**Share of P replaced by As required for a given formation energy of GaPO4 (P3_121)**

For GaPO4 (P3_121), the share of P replaced by As is varied until the formation energy equals −2.0326 eV/atom within 0.0500 eV/atom. Each run uses PBEsol in Quantum ESPRESSO. For this search, runs are limited to 0, 33.3, 66.7 and 100 %.

At 100 %, the first calculation yields −1.4770 eV/atom. Because the starting setting lies at the edge of the range and its result is too high, the remaining settings all lie on one side. Of these, 66.7 % is run next and yields −1.7124 eV/atom.

The last two runs define a straight line that meets the target at about 21 %. At 33.3 %, the nearest setting available, the result is −1.9490 eV/atom. The previous step went the right way but fell short. At 0 %, further along, the result is −2.1867 eV/atom. The search stops here without success. −2.0326 eV/atom falls between the results for 0 % and 33.3 %, which are adjacent settings, and neither comes within the tolerance. The nearest value, −1.9490 eV/atom, belongs to 33.3 %. Interpolating linearly gives about 22 % for the target.

Below, the complete sequence of runs is given as a table, from first to last.

```
share replaced (%)  formation energy (eV/atom)
100                                    −1.4770
66.7                                   −1.7124
33.3                                   −1.9490
0                                      −2.1867
```